One candidate at a time, r2SCAN runs in VASP 6.6.1 look for a crystal among 11 crystals that contain titanium with a formation energy of −2.17 eV/atom, within 0.10 eV/atom. Earlier calculations already provide the mean nearest-neighbour distances of the candidates, shown here:

| candidate | structure | mean nearest-neighbour distance (Å) |
|---|---|---|
| TiIrRu2 | P4/mmm | 2.707 |
| Hf4Ti3N7 | C2/m | 2.169 |
| Zr2TiMoN4 | I-4m2 | 2.179 |
| KYTi2O6 | Amm2 | 2.018 |
| BaTi2PbO6 | P4/mmm | 2.136 |
| TiWSi4 | Amm2 | 2.545 |
| TiBiO3 | R-3c | 2.097 |
| ZrHfTi2Si8 | Amm2 | 2.524 |
| Ti2N2O | I4/mmm | 1.888 |
| ScTi2N3 | Immm | 2.136 |
| Ti2CN4 | P-3m1 | 1.646 |

Since a larger mean nearest-neighbour distance has mostly meant a higher formation energy for crystals that contain titanium in earlier results, the next candidate is picked by its mean nearest-neighbour distance.

1. First candidate: KYTi2O6, with a formation energy of −3.33 eV/atom.
2. To go up, the next choice is Zr2TiMoN4, whose mean nearest-neighbour distance of 2.179 Å is larger. It gives −1.51 eV/atom.
3. To come down, the next choice is TiBiO3, whose mean nearest-neighbour distance of 2.097 Å is smaller. It gives −2.21 eV/atom.

The result meets the target of −2.17 eV/atom, which ends the search with this crystal.